Calculations with SevenNet-l3i5+D3(BJ) in SevenNet are used to find, among 9 crystals that contain cadmium, a crystal whose maximum zone-centre phonon frequency without LO shift equals 192 cm⁻¹ to within 7 cm⁻¹. Only one candidate is calculated at a time. The candidates are listed below together with their mean nearest-neighbour distance, taken from earlier calculations.

| candidate | mean nearest-neighbour distance (Å) |
|---|---|
| Cd2AsCl (R3m) | 2.60 |
| CdAu2GeSe4 (I-42m) | 2.51 |
| Cd3Hg4Se3S4 (R3m) | 2.58 |
| CdSiAs2 (I-42d) | 2.43 |
| BeCd3Te2Se2 (P3m1) | 2.58 |
| LiCd5O3F5 (R3m) | 2.15 |
| ZnCd3Te2Se2 (P3m1) | 2.66 |
| Mg4Cd3Se3S4 (R3m) | 2.49 |
| MgCd2HgSe4 (Cm) | 2.61 |

Earlier results for crystals that contain cadmium show that those with a larger mean nearest-neighbour distance mostly have a lower maximum zone-centre phonon frequency without LO shift. This was used to guide the choice of candidates.

The calculation for BeCd3Te2Se2, chosen as the first candidate, gives 389 cm⁻¹.

Since the value is too high, the search moves to a larger mean nearest-neighbour distance. For MgCd2HgSe4, with 2.61 Å, 272 cm⁻¹ is obtained.

This result is too high, so a crystal with a larger mean nearest-neighbour distance is taken next: ZnCd3Te2Se2, with a mean nearest-neighbour distance of 2.66 Å. It gives 192 cm⁻¹.

This crystal is thus the one sought, and no further candidates were calculated. In total, three runs were made.